Search across 9 crystals that contain gallium. Target effective hole mass: 0.56 mₑ ± 0.06 mₑ. Each candidate is run with GLLB-SC in GPAW. The crystal structures used here had been relaxed with PBEsol. Minimum direct gap of the candidates, from earlier calculations:

```
candidate	structure	minimum direct gap (eV)
AlGaO3	R-3	6.772
YScGaN3	Imm2	3.201
GaAlN2	Pmn2_1	4.662
Ga2O3	Ia-3	4.740
Ga2AsP	Cm	1.647
Al3Ga2InP6	Pm	2.609
Ga3AsP2	P3m1	2.151
GaAl3N4	C2/m	4.397
GaB2PN2	P3m1	1.077
```

For crystals that contain gallium, a larger minimum direct gap has mostly gone with a larger effective hole mass in earlier results. That trend steers the selection.

Starting with AlGaO3, the effective hole mass comes out as 1.78 mₑ. This is too high, so a crystal with a smaller minimum direct gap comes next: YScGaN3, whose minimum direct gap is 3.201 eV. It gives 0.54 mₑ. This crystal is the one the search was looking for.